Question: at which pressure does the density of NbWCN (P3m1) reach 12.030 g/cm³, within 0.020 g/cm³? Calculations with r2SCAN in VASP 6.6.1 answer it. The set of possible settings is fixed. It consists of 0, 3, 6, 9 and 12 GPa.

The search begins at 0 GPa, with a result of 11.624 g/cm³. Because pressure raises the density and the current value is too low, the next setting to try is 6 GPa. This yields 11.835 g/cm³. A straight line through the last two runs reaches the target at about 11.5 GPa. The nearest available setting is 12 GPa. It gives 12.030 g/cm³. This lies within the tolerance. The search ends.

Below is every run from the text above, in the order of calculation.

| pressure (GPa) | density (g/cm³) |
|---|---|
| 0 | 11.624 |
| 6 | 11.835 |
| 12 | 12.030 |